**Matching a target maximum zone-centre phonon frequency without LO shift within crystals that contain lutetium**

This search covers 9 crystals that contain lutetium. The target maximum zone-centre phonon frequency without LO shift is 614.89 cm⁻¹, within 10.00 cm⁻¹. Candidates are calculated one after the other with LDA in the unnamed code.

Known values of mean nearest-neighbour distance from earlier calculations are given in the table for each candidate.

<table>
<tr><th>candidate</th><th>structure</th><th>mean nearest-neighbour distance (Å)</th></tr>
<tr><td>LuTi2BiO6</td><td>P4/mmm</td><td>2.057</td></tr>
<tr><td>LuSc2BiO6</td><td>P4/mmm</td><td>2.123</td></tr>
<tr><td>LuTaO4</td><td>Pc</td><td>1.942</td></tr>
<tr><td>LuNbSiGeO8</td><td>I-4m2</td><td>1.747</td></tr>
<tr><td>LuTaO4</td><td>P-4m2</td><td>2.057</td></tr>
<tr><td>La3LuO6</td><td>Cm</td><td>2.274</td></tr>
<tr><td>LaLuAl2O6</td><td>P4/mmm</td><td>1.978</td></tr>
<tr><td>Lu3GaInN5</td><td>R3m</td><td>2.270</td></tr>
<tr><td>LuAl2BiO6</td><td>P4/mmm</td><td>1.975</td></tr>
</table>

Earlier results for crystals that contain lutetium show a trend. Those with a larger mean nearest-neighbour distance mostly have a lower maximum zone-centre phonon frequency without LO shift. This guides the choice of candidates. Start with La3LuO6. The run gives 557.96 cm⁻¹. Too low. So the next candidate has a smaller mean nearest-neighbour distance. This is Lu3GaInN5, at 2.270 Å. Result: 608.19 cm⁻¹. It matches 614.89 cm⁻¹ within the tolerance. The search ends with this crystal.